The question was at which share of Hf replaced by Sc the lattice parameter a of HfN (rock salt) reaches 4.513 Å, within 0.002 Å. We answered it with PBE calculations in the unnamed plane-wave code. Calculations could be set up at 0, 25, 50 and 75 % and at no other settings.

At 0 %, the first calculation gave 4.548 Å. After the first run at the end of the range gave too high a value, the only settings left were on one side of it. We ran 50 % next. The result was 4.522 Å. The last two runs, joined by a straight line, pointed to about 67 %. The next run was at 75 %, the nearest available setting, and gave 4.512 Å. It lay within the tolerance, and the search stopped there.

The following table lists the runs in the order in which they were done.

<table>
<tr><th>share replaced (%)</th><th>a (Å)</th></tr>
<tr><td>0</td><td>4.548</td></tr>
<tr><td>50</td><td>4.522</td></tr>
<tr><td>75</td><td>4.512</td></tr>
</table>